**Searching among crystals of space group P-3m1 that contain ruthenium for a crystal with a chosen elastic constant C12**

Among 11 crystals of space group P-3m1 that contain ruthenium, one with an elastic constant C12 of 137 GPa within 4 GPa is sought. The calculations use PBEsol in the unnamed code, one candidate at a time.

From earlier calculations, formation energy is already known for each candidate:

| candidate | formation energy (eV/atom) |
|---|---|
| AlCu2Ru | 0.10 |
| TiTa2Ru3 | -0.44 |
| Sr3Ti2RuO9 | -2.81 |
| NbAl2Ru3 | -0.63 |
| Nb4Ru2CN | -0.50 |
| Al3Ni2Ru | -0.66 |
| TiNb2Ru3 | -0.35 |
| Ru3Si2 | -0.35 |
| Al2CuRu3 | -0.26 |
| TiAl2Ru3 | -0.72 |
| Sr3Zr2RuO9 | -2.85 |

Guiding the choice is a rule from earlier results for crystals of space group P-3m1 that contain ruthenium: a higher formation energy mostly comes with a higher elastic constant C12.

1. For the first candidate, TiNb2Ru3, the elastic constant C12 comes out at 225 GPa.
2. Since the result is above the target, Sr3Ti2RuO9 is chosen next for its lower formation energy of -2.81 eV/atom. Its result is 116 GPa.
3. Since the result is too low, Al3Ni2Ru is chosen next for its higher formation energy of -0.66 eV/atom, and it gives 138 GPa.

Here the result is within the tolerance around the target 137 GPa, so this is the crystal sought.